Among 10 crystals of space group Imm2, a crystal with a band gap of 1.88 eV, within 0.08 eV, was sought. Candidates were calculated one after another using PBE in VASP. Structural relaxation had been done earlier with LDA, and those structures were used as input.

The candidates and their known mean atomic mass were as follows.

```
candidate	mean atomic mass (u)
NbMoAs2	84.67
Si3Ge3N8	29.59
BaSrRu2O6	52.31
Ti3GeO8	28.69
Sc2GeTeS3	55.19
Li2Bi2Se3S	87.60
ZnHg4Te5	150.57
Ga2S3	47.13
TiGe3O8	32.81
Si4GeC	32.83
```

Earlier results for crystals of space group Imm2 showed that those with a higher mean atomic mass mostly had a smaller band gap. This guided the choice of candidates.

Starting with Si3Ge3N8, the result was 2.34 eV. To bring the value down toward the target, BaSrRu2O6 was taken next for its higher mean atomic mass of 52.31 u. The result was 0.00 eV. A straight line through the last two results put the target at a mean atomic mass of about 34.06 u. Of the remaining candidates, Si4GeC came nearest, with 32.83 u, and it gave 0.00 eV. To bring the value up toward the target, TiGe3O8 was taken next for its lower mean atomic mass of 32.81 u. The result was 1.87 eV. This crystal was accepted as the one sought, which ended the search.